### Setting the lattice parameter a of Ba2NbBiO6 (P4/mmm) by pressure

At which pressure does the lattice parameter a of Ba2NbBiO6 (P4/mmm) reach 4.272 Å, within 0.003 Å? PBE calculations in VASP are used to find out. Runs are available only at 0, 1.5, 3, 4.5 and 6 GPa.

The search starts at 0 GPa, where the value is 4.333 Å. The current value is too high, and pressure usually shortens the lattice parameters. This points to 3 GPa as the next setting. It gives 4.300 Å.

A straight line through the last two runs reaches the target at about 5.5 GPa. The nearest available setting, 6 GPa, gives 4.270 Å. The value falls inside the tolerance, and the search ends here.